In this exercise we look among 9 sheets that contain strontium for one with an electron affinity of 5.2 eV, within 0.1 eV. The electron affinity is calculated for one candidate at a time with PBEsol in GPAW. For every candidate the band gap is known from earlier calculations, and the table below summarises these values.

\begin{tabular}{lr}
\hline
candidate & band gap (eV) \\
\hline
SrSbSe2Cl & 0.290 \\
SrBi2Se4 & 1.127 \\
SrBiTe2F & 0.821 \\
SrPSe3 & 2.166 \\
SrBiS2F & 0.733 \\
SrBi2Te4 & 1.153 \\
SrSbSe3 & 1.327 \\
SrBiSe2F & 0.689 \\
SrBiO2F & 1.377 \\
\hline
\end{tabular}

Earlier results for sheets that contain strontium show that those with a larger band gap mostly have a smaller electron affinity, and we use this to guide the choice of candidates. The calculation for SrPSe3, our first candidate, yields 3.7 eV. Because the value is below the target, we look for a smaller band gap and take SrBiSe2F (0.689 eV). Its result is 4.5 eV. Since we are below the target, the next candidate should have a smaller band gap. We choose SrSbSe2Cl, whose band gap is 0.290 eV, and get 5.1 eV. The search among the crystals is complete, since this one meets the target of 5.2 eV.